**Finding the share of Te replaced by Se that gives GaHgSbTe (R3m) the wanted lattice parameter a**

This search looks for the share of Te replaced by Se that gives GaHgSbTe (R3m) a lattice parameter a of 4.4323 Å, within 0.0010 Å. All runs use PBEsol in the unnamed code. Only a fixed set of settings is available for runs, namely 0, 6.25, 12.5 and 25 %.

At 6.25 %, the first calculation gives 4.4228 Å. That falls short of the target. To see which way to go we need a second run, at 12.5 %, and it gives 4.4201 Å. Since that went the wrong way, the next run is at 0 %, on the opposite side. It gives 4.4322 Å. This falls inside the tolerance, so the search is finished.